For 10 single layers, a work function of 4.946 eV is sought, within 0.040 eV. One candidate at a time is calculated, using PBE in SIESTA 5.4.2.

The mean nearest-neighbour distance of each candidate is known from earlier calculations. The values are listed below.

| candidate | mean nearest-neighbour distance (Å) |
|---|---|
| MnFeBr4 | 2.665 |
| VTe2 | 2.747 |
| ReWTe4 | 2.741 |
| Ti4SeS7 | 2.442 |
| FeNiO4 | 1.881 |
| TaSnSe2S2 | 2.579 |
| TaNbTe2Se2 | 2.700 |
| Ta2SeS3 | 2.503 |
| VAlTe4 | 2.770 |
| Ta2NiS5 | 2.360 |

Among single layers, a larger mean nearest-neighbour distance has mostly been found together with a smaller work function. The choice of candidates is guided by this. The first choice is Ta2SeS3, with a result of 5.801 eV. The result is too high. A larger mean nearest-neighbour distance is therefore sought. VAlTe4 is chosen (2.770 Å), and it gives 4.974 eV. This crystal meets the requirement. The search is finished after two runs.